The question is which of 13 crystals that contain rubidium has a band gap of 7.30 eV, within 0.20 eV. The band gap is calculated with WC in GPAW, one candidate at a time. The calculations rest on structures relaxed earlier with PBEsol. Known values of mean atomic mass for the candidates are as follows.

| candidate | mean atomic mass (u) |
|---|---|
| RbKS3 (Cmc2_1) | 44 |
| RbCdF3 (cubic perovskite) | 51 |
| RbAu3IBrCl2 (P4/mmm) | 119 |
| Rb3TaNb2O9 (Cm) | 51 |
| Rb2HgBiF6 (Fm-3m) | 69 |
| RbMgF3 (cubic perovskite) | 33 |
| RbZnF3 (cubic perovskite) | 42 |
| Rb3Lu2P3 (R-3m) | 87 |
| Rb2Al2Sb2O7 (P-3m1) | 45 |
| Rb3Y2P3 (R-3m) | 66 |
| Cs3RbIBrCl2 (P4/mmm) | 95 |
| RbSn2PCl6 (P4/mmm) | 57 |
| RbFeBr4 (P4/mmm) | 77 |

Within crystals that contain rubidium, those with a higher mean atomic mass have mostly shown a smaller band gap in earlier results, and the selection follows this rule.

Rb2HgBiF6 comes first and gives 0.00 eV. The value is too low, which points to a lower mean atomic mass. The next candidate, RbMgF3 at 33 u, gives 7.17 eV. With this result the crystal sought is found, and no further candidates are examined.